Among 12 crystals of space group C2/m, a crystal is sought whose formation energy equals -1.96 eV/atom to within 0.08 eV/atom. Candidates are calculated one after the other with PBE in GPAW.

The table below lists the candidates together with their mean atomic masses, which are already known.

| candidate | mean atomic mass (u) |
|---|---|
| Pb2Te2SeS | 130.11 |
| Si2Sn | 58.29 |
| PdIr4 | 175.06 |
| LaTaFe4Si4 | 65.56 |
| Sc2NbCoO6 | 33.77 |
| Li2Au3Sn | 120.58 |
| Sc4InN5 | 36.47 |
| CdSiO3 | 37.70 |
| Pb6Te5O | 158.10 |
| MnSnSb2O8 | 45.43 |
| NaLaSn2O6 | 49.53 |
| Pt3Te2Se4 | 128.48 |

Among crystals of space group C2/m, a higher mean atomic mass has mostly gone with a higher formation energy in earlier results, and the search makes use of this.

The first crystal calculated is Pt3Te2Se4, with the result -0.37 eV/atom. This is too high, so a crystal with a lower mean atomic mass is taken next: CdSiO3, whose mean atomic mass is 37.70 u. It gives -1.95 eV/atom. This crystal is the one looked for, and no further candidates need to be examined.